For Ge2SnO6 (C2), the share of O replaced by S required for a formation energy of -0.7192 eV/atom within 0.0700 eV/atom is located by successive r2SCAN runs in VASP. Calculations are available only at the following settings: 0, 33.3, 66.7, 83.3 and 100 %.

The first setting, 0 %, yields -1.6893 eV/atom.

With the first result, obtained at the end of the range, lying below the target, the remaining candidates all lie on one side. 66.7 % follows and yields -0.7555 eV/atom. With this result inside the tolerance, the search concludes after two runs.